At which biaxial strain in the (001) plane does the in-plane stress of NbS3 (P-1) come to −2.98 GPa, within 0.30 GPa? Calculations with r2SCAN+D3(BJ) in VASP answer this. Only the settings -1.6, -0.8, +0.8 and +1.6 % are available for this search.

The initial setting is +1.6 %, and the result is 2.63 GPa. So far the result is too high, and more stretching needs more tensile stress. The next run therefore uses +0.8 % and yields 1.37 GPa. A linear estimate from the last two runs puts the target near −1.96 %. The run at −1.6 %, the closest setting available, gives −2.98 GPa. This result is close enough to −2.98 GPa, and the search ends after three runs.